The question is which of 11 crystals of space group Imm2 has a band gap of 3.36 eV, within 0.10 eV. The band gap was calculated for one candidate at a time, with TASK in GPAW. The geometries used here come from an earlier relaxation with PBEsol.

For guidance, the table gives the known mean atomic mass of every candidate.

| candidate | mean atomic mass (u) |
|---|---|
| Si4GePb | 65.4 |
| CdHg2Te2S | 133.5 |
| MgHg2Te2S | 118.8 |
| Al2BAs3 | 48.3 |
| Si2Ge3Sn | 65.5 |
| BeCd2SeS2 | 62.8 |
| ZnCd2SeS2 | 72.2 |
| Ga3As2P | 65.0 |
| ZnHg2Te2S | 125.6 |
| SiGe2SnO8 | 35.0 |
| Ga2InSb3 | 103.3 |

For crystals of space group Imm2, previous results indicate that the mean atomic mass and the band gap tend to move in opposite directions: where the mean atomic mass is higher, the band gap is mostly smaller. This informs the order of candidates. Starting with BeCd2SeS2, the result is 3.10 eV. Too low, so Al2BAs3 was next, as its mean atomic mass of 48.3 u is lower. The result was 1.44 eV. For Al2BAs3, the outcome departed from the target instead of approaching it, indicating that the mean atomic mass is only a rough guide. Since the result is below the target, I chose a crystal with a lower mean atomic mass, namely SiGe2SnO8 (35.0 u), which gave 3.32 eV. This crystal is accordingly the one that was being looked for, and no further candidates need to be examined.